### A computational search of crystals of space group P31m for a specified band gap

Using PBE in FLEUR, we calculate the band gap of 15 crystals of space group P31m in sequence until one reaches 0.60 eV within 0.10 eV. Before the calculations, each crystal structure was relaxed with PBEsol.

Each candidate's mean atomic mass, known in advance, is given in the table.

| candidate | mean atomic mass (u) |
|---|---|
| Fe2Co3Ni3Pd | 63.4 |
| Pt6Si2Ge | 144.4 |
| Al2Ga3InN6 | 38.5 |
| ZrMoC | 66.4 |
| FeCo3Ni3Pd2 | 69.1 |
| Al3Ga2BN6 | 26.3 |
| Zr2Hf3TiC3N3 | 70.3 |
| Zn2CdO3 | 48.5 |
| Al6P5N | 27.6 |
| MgZn2O3 | 33.8 |
| AlGa2In3N6 | 49.6 |
| AlGa5N6 | 38.3 |
| Mg5ZnO6 | 23.6 |
| Al3GaB2N6 | 21.4 |
| MgZn3Cd2O6 | 45.1 |

Guided by earlier results for crystals of space group P31m, in which the band gap is mostly smaller where the mean atomic mass is higher, the search proceeds accordingly.

The search begins with Fe2Co3Ni3Pd. Its calculated band gap is 0.00 eV. Since the value lies below the target, we choose AlGa2In3N6, a crystal with a lower mean atomic mass (49.6 u). It returns 0.62 eV. No further candidates need to be examined, since this crystal meets the tolerance.